Candidates from 11 crystals that contain antimony are calculated one by one with HSEsol in VASP 6.6.1 until one has a band gap of 0.731 eV within 0.050 eV. Before the calculations, each structure was relaxed with r2SCAN. Each candidate's mean atomic mass, already known, is listed in the table.

| candidate | structure | mean atomic mass (u) |
|---|---|---|
| Rb2AgSbCl6 | Fm-3m | 61 |
| AlGa6InSb8 | F-43m | 96 |
| GaIn2B3Sb6 | P3m1 | 89 |
| In2SbAs | R3m | 107 |
| AlGaSbAs | Pmm2 | 73 |
| BSb | wurtzite | 66 |
| ScSb | P6_3/mmc | 83 |
| LiSbSe2 | Pmmn | 72 |
| Al4Sb3P | Pmm2 | 63 |
| GaIn2SbN2 | Imm2 | 75 |
| Cu6Sb3As | R-3m | 82 |

The choice uses the trend found earlier for crystals that contain antimony: a higher mean atomic mass mostly comes with a smaller band gap.

The search begins with Al4Sb3P, with a band gap of 1.238 eV. The value exceeds the target, so AlGaSbAs, with a higher mean atomic mass of 73 u, comes next and gives 0.730 eV. This result is within tolerance of the target, so this is the crystal sought.